At what biaxial strain in the (0001) plane does the mean nearest-neighbour distance of MgGeN2 (P3m1) reach 1.867 Å within 0.001 Å? Runs with PBEsol in GPAW settle this. Calculations are available only at -2.25, -1.5, -0.75 and 0 %, so the answer must be chosen from these settings.

A first calculation at −1.5 % yields 1.873 Å.

It is known that stretching a crystal usually moves its atoms apart. The present value is too high, so the search moves to −2.25 % and obtains 1.867 Å.

The result is within the tolerance, which ends the search after two runs.